Target: a minimum direct gap of 2.584 eV ± 0.020 eV for SiGe5N8 (Pm). Setting varied: biaxial strain in the (100) plane. Method: PBEsol, run in the unnamed plane-wave code. Only the settings -2, -1, 0, +1 and +2 % are available for runs.

The first run, at 0 %, gives 2.470 eV. The result falls short of the target. A second run, at +2 %, shows the direction and gives 2.256 eV. The last two runs give a linear estimate of about −1.1 %. At −1 %, the nearest available setting, the result is 2.544 eV.

The change was in the right direction but too small, so the next run is further on, at −2 %. It gives 2.593 eV. This lies within the tolerance of the target, so no further run is needed. Total: four runs. By interpolation, the setting for exactly 2.584 eV is about −1.82 %.